We searched for the share of Sn replaced by Si that brings the lattice parameter a of SnC (zinc blende) to 4.6699 Å within 0.0300 Å, using PBEsol in VASP. We can run at 0, 25, 50, 75 and 100 % and at no other setting.

At 100 %, the starting value is 4.3591 Å.

Since the first run was already at an end of the range and came out too low, all remaining settings lie on one side. 75 % is next and gives 4.5230 Å.

A straight line through the last two runs reaches the target near 53 %. The nearest available setting, 50 %, gives 4.6885 Å.

That is within tolerance, so no further run is needed. The search took three runs.

The full sequence of runs is given below.

| share replaced (%) | a (Å) |
|---|---|
| 100 | 4.3591 |
| 75 | 4.5230 |
| 50 | 4.6885 |